### Dependence of the volume per atom of Ca3H2I4 (I4/mmm) on the pressure

Calculations with rVV10, performed in Quantum ESPRESSO 7.5, are used to find the pressure at which Ca3H2I4 (I4/mmm) has a volume per atom of 34.950 Å³, allowing a deviation of 0.400 Å³. Calculations are available only at the settings 0, 1.5, 3 and 6 GPa.

At 0 GPa, the first calculation yields 37.942 Å³.

At this stage the value was too high. It is known that pressure lowers the volume per atom. The search therefore turned to 1.5 GPa, and the result was 35.034 Å³. Since this value is within the tolerance of the target value, no further runs are needed.